Finding the biaxial strain in the (001) plane that gives Zn6Cd2Te2SeS5 (Cmm2) a target density

Calculations with PET-OMAD-S in UPET are used to find out at which biaxial strain in the (001) plane the density of Zn6Cd2Te2SeS5 (Cmm2) equals 4.95 g/cm³, to within 0.01 g/cm³. Only the settings -1, 0, +1 and +2 % can be computed.

The search starts at −1 %, where the result is 5.05 g/cm³. The current result is too high. Since stretching a crystal usually lowers its density, the next setting is chosen on the side that corrects this, which is 0 %. It gives 5.02 g/cm³. From the last two runs, a linear estimate puts the target at about +2.3 %. The run is made at +2 %, the nearest available setting, and gives 4.94 g/cm³. This result is within the tolerance, so the search ends here.